The task is to find, among 13 crystals that contain magnesium, one with a band gap of 3.447 eV, to within 0.300 eV. Each candidate is calculated separately with G0W0@PBEsol in VASP. The crystal structures were relaxed beforehand with PBE, a different method from the one used for the values here.

The mean atomic mass of each candidate is already known and is listed in the table below.

```
candidate    structure  mean atomic mass (u)
MgB2C2           P-3m1                 13.99
Mg3ZnO4          Pm-3m                 25.29
Y2MgTe4          P-6m2                101.79
CaMgF4          P4/mmm                 23.40
Mg2HfGeO6           R3                 39.57
MgZn3O4             Cm                 35.56
MgZn2SeS2         P3m1                 49.69
MgF2          fluorite                 20.77
MgZn2CdO4           Pm                 41.43
MgCO3             R-3c                 16.86
MgZnO2             R3m                 30.42
MgZn3O4           Amm2                 35.56
MgTe       zinc blende                 75.95
```

To choose among the candidates, we use what earlier results for crystals that contain magnesium show: a higher mean atomic mass mostly comes with a smaller band gap. The first candidate is Y2MgTe4, with a band gap of 2.035 eV. That is too low, so the next candidate has a lower mean atomic mass: MgZn2SeS2, with 49.69 u. It gives 2.562 eV. Because this is too low, we try MgZn2CdO4, which has a lower mean atomic mass (41.43 u), and obtain 1.564 eV. The result for MgZn2CdO4 moved away from the target, against the rule of thumb, so the mean atomic mass is not all that counts. The search continues. Since the result lies below the target, we turn to a crystal with a lower mean atomic mass. This is Mg3ZnO4, at 25.29 u, and it gives 4.233 eV. A linear estimate through the last two results gives a mean atomic mass of about 30.04 u. Next is MgZnO2, with 30.42 u, the closest among the remaining candidates. The result is 3.249 eV. This is close enough to 3.447 eV, so this crystal is the answer to the search.